At which biaxial strain in the (0001) plane does the mean nearest-neighbour distance of BN (P6_3/mmc) come to 1.4591 Å, within 0.0020 Å? Calculations with LDA in GPAW 26.7.0 answer this. Runs are available only at the following settings: -0.75, 0, +0.75 and +1.5 %.

The first calculation is done at 0 % and comes out at 1.4362 Å. At this point the value is too low. We know that stretching a crystal usually moves its atoms apart. Following that, the next choice is +1.5 %, and the result is 1.4577 Å. That is within the tolerance of the target, so the search ends after two runs in total.